For Ag (C2/m), the share of Ag replaced by Pt was varied to bring the lattice parameter c to 2.876 Å, within 0.002 Å. Each run was an EAM calculation in LAMMPS. The only settings at which runs could be carried out were 0, 3.7, 6.25 and 12.5 %.

The first setting tried was 0 %, and the result was 2.892 Å. Since the first run had been at the end of the available settings and its value was too high, the remaining candidates all lay on one side. Running 3.7 % next gave 2.883 Å. The last two runs, joined by a straight line, pointed to about 6.6 %. Since the nearest available setting was 6.25 %, the run was made there. It gave 2.876 Å. Since this lay within the tolerance, no further runs were needed, and three runs had been made in total.

The runs were recorded in the table below in the same order as they were made.

| share replaced (%) | c (Å) |
|---|---|
| 0 | 2.892 |
| 3.7 | 2.883 |
| 6.25 | 2.876 |